Which of 17 crystals of space group Cm has a mean nearest-neighbour distance of 1.62 Å, within 0.03 Å? Calculations in VASP with PBE answer this, one candidate after another. We know the mean atomic mass of each candidate in advance. The table shows these values.

```json
[
  {"candidate": "Al2In4As5N", "mean atomic mass (u)": 75},
  {"candidate": "CaZnCd2O4", "mean atomic mass (u)": 49},
  {"candidate": "Ga3AlN4", "mean atomic mass (u)": 37},
  {"candidate": "Al2Ga2P3N", "mean atomic mass (u)": 38},
  {"candidate": "AlGa4Sb2As2P", "mean atomic mass (u)": 73},
  {"candidate": "B3SbAs2", "mean atomic mass (u)": 51},
  {"candidate": "In2Ni3Au2", "mean atomic mass (u)": 114},
  {"candidate": "Ta3WC2N2", "mean atomic mass (u)": 97},
  {"candidate": "HfIn2GeO7", "mean atomic mass (u)": 54},
  {"candidate": "Cd5Pb3Te8", "mean atomic mass (u)": 138},
  {"candidate": "Ge2Sb2Te4S", "mean atomic mass (u)": 103},
  {"candidate": "YAl3N4", "mean atomic mass (u)": 28},
  {"candidate": "In6AsN5", "mean atomic mass (u)": 69},
  {"candidate": "Ga5AsPN3", "mean atomic mass (u)": 50},
  {"candidate": "CoNi2Pt4IrSi8", "mean atomic mass (u)": 86},
  {"candidate": "B2PN", "mean atomic mass (u)": 17},
  {"candidate": "GeSnSb4Se8", "mean atomic mass (u)": 94}
]
```

Among crystals of space group Cm, a higher mean atomic mass mostly goes with a larger mean nearest-neighbour distance. Earlier results show this. We use it to choose the next candidate.

The first crystal tried is In2Ni3Au2. The result is 2.53 Å. The value is too high. We therefore choose a crystal with a lower mean atomic mass. That crystal is YAl3N4, with 28 u. It gives 1.94 Å. Since the result is too high, the next candidate has a lower mean atomic mass. It is B2PN, whose mean atomic mass is 17 u. The calculation gives 1.62 Å. This crystal meets the target within the tolerance. No further candidates are needed.